## Controlling the lattice parameter b of LaScTiBiO6 (Pm) through the pressure

Which pressure brings the lattice parameter b of LaScTiBiO6 (Pm) to 3.4692 Å, within 0.0030 Å, was established by successive PBEsol calculations with VASP 6.6.1. Calculations are available only at 0, 2, 4 and 6 GPa, so the search is confined to these settings.

The first calculation, at 0 GPa, gives 3.5147 Å. It is known that pressure usually shortens the lattice parameters. As the result so far was too high, the search continued with 2 GPa, yielding 3.4905 Å. A straight line through the last two results reaches the target at about 3.8 GPa. The nearest available setting is 4 GPa, which gives 3.4703 Å. This lies within the tolerance, and the search ended there.